# Which of the crystals that contain lithium has the wanted formation energy

We look for a crystal among 10 crystals that contain lithium with a formation energy of −1.689 eV/atom, to within 0.050 eV/atom. Each candidate is calculated separately, using PBE in the unnamed plane-wave code. We start from the mean nearest-neighbour distance of the candidates, taken from earlier calculations and collected in the table below.

| candidate | mean nearest-neighbour distance (Å) |
|---|---|
| SrLi2Ta2S7 (I4/mmm) | 2.494 |
| Li3InB (Pm-3m) | 2.345 |
| LiGaTe2 (R3m) | 2.625 |
| Li3TlTe3 (Pm-3m) | 3.013 |
| LiTi4CuS8 (F-43m) | 2.336 |
| LiNbAgSbO6 (R3) | 2.028 |
| CsLiWO4 (F-43m) | 2.059 |
| Li2GeSe2S (Cc) | 2.393 |
| Li2NbBiO6 (R-3) | 1.987 |
| LiInSe2 (Pna2_1) | 2.583 |

Earlier results for crystals that contain lithium show that those with a larger mean nearest-neighbour distance mostly have a higher formation energy. This guides which candidate to try next.

For the first candidate, Li3InB, the calculation gives 0.331 eV/atom. Too high, so we choose a smaller mean nearest-neighbour distance. The next candidate is Li2NbBiO6 (1.987 Å), which gives −1.857 eV/atom. The linear estimate from the last two results is a mean nearest-neighbour distance of about 2.014 Å. We take LiNbAgSbO6, the nearest candidate left with 2.028 Å, and obtain −1.695 eV/atom. Its result is within the tolerance, so the search stops here with this crystal as the answer.